# Which of the crystals of three elements has the wanted minimum direct gap

Here is a search problem. Which of these 8 crystals of three elements has a minimum direct gap of 0.896 eV to within 0.060 eV? We answer it with VASP at the optB88-vdW level, one candidate after another.

Earlier calculations give the volume per atom for each candidate, as listed here.

```
candidate  structure  volume per atom (Å³)
Cu4ICl3        P-43m                  21.6
Cs2PtF6        P-3m1                  18.4
BiSeS           C2/m                  26.3
SnAsBr          P3m1                  29.0
GeBi2Te4        R-3m                  33.4
ZrRuN2          R-3m                  10.7
Pb3SeS2        P-3m1                  27.7
B4PN3          P-43m                   7.4
```

To choose the next candidate, we use a trend from earlier results for crystals of three elements: where the volume per atom is larger, the minimum direct gap is mostly smaller. The first candidate is GeBi2Te4. Its minimum direct gap comes out as 0.587 eV. Being below the target, the result points to a smaller volume per atom. For SnAsBr (volume per atom 29.0 Å³), the calculation gave 0.789 eV. The last two results define a straight line that meets the target at a volume per atom of around 26.7 Å³. The nearest remaining crystal is BiSeS (26.3 Å³), which gives 0.896 eV. This crystal fits the target, and the search is done.